For GeSnO4 (P-3m1), the biaxial strain in the (0001) plane required to bring the density to 5.680 g/cm³, within 0.010 g/cm³, was established by a series of rVV10 calculations with VASP 6.6.1. The search is limited to the values -2, -1, 0, +1 and +2 %, at which calculations can be performed.

A value of 5.754 g/cm³ resulted from the initial run at −2 %. The value obtained so far was too high. Since stretching a crystal usually lowers its density, the search moved to −1 %, which gave 5.685 g/cm³. The target of 5.680 g/cm³ is thus met within the tolerance, and the search was concluded after two runs.